### Adjusting the lattice parameter b of Ti3NiSi4 (Pm) by share of Si replaced by Ge

The question addressed here is which share of Si replaced by Ge gives Ti3NiSi4 (Pm) a lattice parameter b of 3.9254 Å, with a tolerance of 0.0080 Å. The answer is obtained from PBEsol calculations in the unnamed code. Calculations are available only at the following settings: 0, 6.25, 12.5 and 25 %.

An initial calculation at 25 % yields 4.0296 Å. At the extreme setting used first, the computed value is too high. The remaining settings lie on a single side, and 6.25 % is taken next. It gives 3.9308 Å. As this lies within the tolerance, the search terminates here.